**Tuning the mean nearest-neighbour distance of SnS2 (I4/m) by strain along [001] under uniaxial stress**

We search for the strain along [001] under uniaxial stress that brings the mean nearest-neighbour distance of SnS2 (I4/m) to 2.5575 Å within 0.0010 Å, using LDA in SIESTA 5.4.2. Runs are available at -1.5, -0.75, 0, +0.75 and +1.5 % and at no other setting.

At -0.75 %, the first calculation yields 2.5373 Å.

With the value too low, the study turns to the side that the physics favours, because stretching a crystal usually moves its atoms apart. It runs 0 % and obtains 2.5440 Å.

A straight line through the two latest points meets the target near +1.51 %. At +1.5 %, the closest available setting, we obtain 2.5571 Å.

The value is close enough to the target, so the search concludes after three runs.